The question is which of 12 crystals that contain gallium has a formation energy of −1.093 eV/atom, within 0.040 eV/atom. The formation energy is calculated for one candidate at a time, with PBEsol in Quantum ESPRESSO.

The table below lists the mean atomic mass of each candidate. These values are already known.

```
candidate      structure  mean atomic mass (u)
Y3Ga2InN6             Cm                  50.4
AlGa3InAs4P           Cm                  68.2
Sr6GaN5         P6_3/mcm                  55.5
Ga5InAs6              Cm                  76.1
GaInB2N4              Cm                  32.8
SrGa2H2            P-3m1                  45.8
Ga3Sb2As           P-4m2                  87.9
GaIn3Cd2O8          R-3m                  54.8
Ga2Tl2Te2SeS          Pm                 114.3
Ga4InSb4As           R3m                  95.6
GaAgSO              P3m1                  56.4
ScAl6Ga4InN12         P1                  32.0
```

Earlier results for crystals that contain gallium help here. In them, mean atomic mass and formation energy mostly increase together. The choice of candidate follows from this. The first candidate is AlGa3InAs4P. Its formation energy comes out at −0.321 eV/atom. This is above the target. A lower mean atomic mass should help. ScAl6Ga4InN12 has a mean atomic mass of 32.0 u, and its result is −1.068 eV/atom. This crystal meets the target within the tolerance. No further candidates are needed.